### Picking from crystals of space group P3m1 by Fermi velocity

Here the task is to find, among 12 crystals of space group P3m1, a crystal whose Fermi velocity is 3.969 ×10⁵ m/s, with a tolerance of 0.200 ×10⁵ m/s. Each candidate is calculated separately with PBEsol, running VASP.

I start from the mean nearest-neighbour distance of the candidates, which is known from earlier calculations:

\begin{tabular}{lr}
\hline
candidate & mean nearest-neighbour distance (Å) \\
\hline
Cr2SeS & 2.3781 \\
VSiC2 & 1.9024 \\
CoIrRu & 2.5530 \\
GaCuSe2 & 2.3721 \\
PdPtBiSb & 2.7517 \\
TaWSi & 2.5572 \\
FeNiPt2 & 2.5334 \\
CrCoAsP & 2.2859 \\
AlCoIr2 & 2.5142 \\
Ni2SeS & 2.1752 \\
InAu2Sn & 2.7561 \\
InBSbAs & 2.2862 \\
\hline
\end{tabular}

Earlier results for crystals of space group P3m1 show that those with a larger mean nearest-neighbour distance mostly have a higher Fermi velocity. I use this to guide my choice.

Starting with PdPtBiSb, I get 7.233 ×10⁵ m/s.

Too high, then. I move to Cr2SeS, whose mean nearest-neighbour distance is smaller at 2.3781 Å, and get 3.143 ×10⁵ m/s.

A linear estimate from the last two runs gives a mean nearest-neighbour distance of about 2.4536 Å. The closest candidate still available is AlCoIr2, at 2.5142 Å, and it comes out at 2.693 ×10⁵ m/s.

This goes against the rule of thumb: AlCoIr2 takes me further from the target. So the mean nearest-neighbour distance is not the whole story, and I keep going. Since the value lies below the target, I choose a crystal with a larger mean nearest-neighbour distance. This is CoIrRu (2.5530 Å), which gives 4.109 ×10⁵ m/s.

That is within the tolerance, so this is the crystal I was looking for.